Using PBEsol in VASP, runs at several settings of the biaxial strain in the (100) plane are made until the strain normal to the plane of AlGaInP3 (Cm) lies within 0.10 % of 1.11 %. Calculations are available only at -1.6, -0.8, +0.8 and +1.6 %.

A first calculation at +0.8 % gives -0.49 %.

The value so far is too low. Since a crystal that is stretched in a plane usually gets thinner across it, the next setting is -0.8 %, which gives 0.53 %.

From a linear estimate through the last two points, the target lies at about -1.71 %. The run at the nearest available setting, -1.6 %, gives 1.10 %.

This run is within the tolerance, and the search concludes after three runs.